Zn2CdHgTe4 (Cm): adjusting biaxial strain in the (001) plane to obtain a required minimum direct gap

The minimum direct gap of Zn2CdHgTe4 (Cm) is to be brought to 1.136 eV, within 0.003 eV, by adjusting the biaxial strain in the (001) plane. All runs use HSE06@PBE in GPAW. The structures used here are those obtained from an earlier relaxation with r2SCAN. Only the settings -1, -0.5, 0, +0.5 and +1 % are accessible to the calculations.

The run at 0 % returns 1.101 eV.

The value falls short of the target, and one run alone does not indicate the direction of change. A second run at −0.5 % yields 1.127 eV.

The last step went in the right direction but not far enough, so −1 % is tried next. It gives 1.134 eV.

The value is sufficiently close to the target of 1.136 eV, and the search is complete after three runs.